Finding the right biaxial strain in the (001) plane for a chosen in-plane stress in MgCd2SnO4 (Pmm2)

At which biaxial strain in the (001) plane does the in-plane stress of MgCd2SnO4 (Pmm2) reach -1.0 GPa, within 0.2 GPa? Calculations with PET-MAD-S 1.6 in UPET can answer this. Runs were possible at a fixed set of settings only. These were -1.6, -0.8, +0.8 and +1.6 %.

The search begins at +0.8 %, with a result of 0.9 GPa. It is known that more stretching needs more tensile stress. With the value too high, the search turns to -1.6 %. The result there is -1.9 GPa. A linear estimate puts the target at roughly -0.83 %. We try -0.8 %, the nearest setting, and get -0.9 GPa. The value is within the tolerance. No further runs are needed.